Goal: find which of 8 films with (100) faces that contain oxygen has an ionisation energy of 7.54 eV, within 0.10 eV. We calculate the ionisation energy one candidate at a time with LDA in GPAW. Earlier calculations give the mean nearest-neighbour distance for all candidates, collected in this table.

| candidate | crystal structure | film | mean nearest-neighbour distance (Å) |
|---|---|---|---|
| TiNbO4(100) | P-42_1m | 9.4 Å | 1.87 |
| GeO2(100) | rutile | 11.0 Å | 1.85 |
| HfO2(100) | P4_2/nmc | 5.3 Å | 2.07 |
| HfSnO4(100) | Cmmm | 13.4 Å | 2.00 |
| ZrO2(100) | P4_2/nmc | 8.9 Å | 2.03 |
| HfTiO4(100) | I-4m2 | 3.9 Å | 1.88 |
| CuBiSeO(100) | P4/nmm | 3.9 Å | 2.20 |
| HfGeO4(100) | Cmmm | 6.5 Å | 1.87 |

For films with (100) faces that contain oxygen, past results show mean nearest-neighbour distance and ionisation energy mostly moving in opposite directions: a larger mean nearest-neighbour distance, a lower ionisation energy. That steers the search.

Starting with GeO2(100): 8.66 eV.

Too high, so we chose HfTiO4(100), with a larger mean nearest-neighbour distance of 1.88 Å. It gives 7.49 eV.

That settles it: this is the crystal we were looking for.